The goal is to find, among 13 crystals that contain arsenic, one with a band gap of 0.859 eV to within 0.050 eV. We compute the band gap candidate by candidate, using HSE06 in PySCF 2.15.1. Before any of these calculations, the crystal structures had been relaxed with PBEsol, which is another method. For every candidate, we already know the mean atomic mass, listed here:

| candidate | mean atomic mass (u) |
|---|---|
| KSr2AsCl2 (P-6m2) | 60 |
| Ga3AsP2 (P3m1) | 58 |
| AlIn2As2P (Imm2) | 73 |
| KCdAs (P4/nmm) | 75 |
| Ga2InAs3 (Imm2) | 80 |
| Ga4Sb2AsP (P3m1) | 79 |
| Ga4As3P (Amm2) | 67 |
| AlGa2As3 (P3m1) | 65 |
| Al4Sb3As (P-43m) | 69 |
| AlInAs2 (R3m) | 73 |
| B3AsPN (P3m1) | 25 |
| Al4SbAs2P (Amm2) | 51 |
| BAs (zinc blende) | 43 |

Earlier results for crystals that contain arsenic show that those with a higher mean atomic mass mostly have a smaller band gap, so we use that to choose.

Our first calculation is for Ga3AsP2, which comes to 1.972 eV. The result exceeds the target, and the search turns to a higher mean atomic mass. The choice is Ga2InAs3, at 80 u, which yields 0.718 eV. If the change between the last two results were linear, the target would sit at a mean atomic mass of about 78 u. Among those left, Ga4Sb2AsP is closest at 79 u. It gives 0.000 eV. That didn't go as expected. With Ga4Sb2AsP we landed further from the target, so clearly the mean atomic mass isn't all that matters. Since the result falls short of the target, the next candidate should have a lower mean atomic mass. KSr2AsCl2, at 60 u, is selected and yields 1.081 eV. Taking a straight line through the last two results, the target lands at a mean atomic mass near 64 u, so we try AlGa2As3, at 65 u, and get 1.497 eV. Here the rule of thumb fails, since AlGa2As3 ends up further from the target, so something besides the mean atomic mass plays a part. With the value above the target, we moved to KCdAs, whose mean atomic mass of 75 u is higher, and found 0.869 eV. This is the crystal that meets 0.859 eV, and we stop.